For Hf4TiC5 (Immm), the question was at which biaxial strain in the (100) plane its volume per atom would equal 11.728 Å³, to within 0.030 Å³. Runs with r2SCAN in VASP were made to answer it. The calculations were restricted to the settings -1.6, -0.8, 0, +0.8 and +1.6 %, and no other values were accessible.

The first value obtained, at 0 %, was 12.028 Å³.

The value so far was too high. Since stretching a crystal usually gives it more volume, the next run used -0.8 %, which gave 11.881 Å³.

A straight line through the last two runs reached the target at about -1.63 %. The nearest available setting was -1.6 %, which gave 11.735 Å³.

At -1.6 % the result, 11.735 Å³, met the target, so no further runs were needed beyond these three runs.